The question is which of 11 crystals that contain antimony has a bulk modulus of 63.53 GPa, to within 5.00 GPa. The bulk modulus is calculated for one candidate at a time with MACE at the MACE-MPA-0 level.

Earlier calculations give the volume per atom of each candidate, as listed in the table below.

| candidate | structure | volume per atom (Å³) |
|---|---|---|
| Ga3InSb4 | R3m | 31.4 |
| Ca4SbPO | I4mm | 24.5 |
| Al3SbAs2 | P3m1 | 25.2 |
| GaBiSbAs | R3m | 25.7 |
| Nb5SbO6 | I4/mmm | 13.5 |
| Cu3Sb2P4 | P-43m | 21.6 |
| B6SbAsP4 | C222 | 13.1 |
| Bi2SbAs5Te6 | Pm | 30.0 |
| Li4Cu2GeSb | P-4m2 | 14.6 |
| Ba3SrBiSb | Imm2 | 43.2 |
| Cd2Ge2Sb3P | C2 | 29.8 |

The choice is guided by earlier results for crystals that contain antimony, in which the bulk modulus is mostly lower where the volume per atom is larger.

1. Starting with GaBiSbAs, one obtains a bulk modulus of 39.07 GPa.
2. The next candidate, Cu3Sb2P4, has a smaller volume per atom, namely 21.6 Å³, since the last result was too low. Its value is 64.11 GPa.

This crystal therefore meets the requirement, and the search is complete.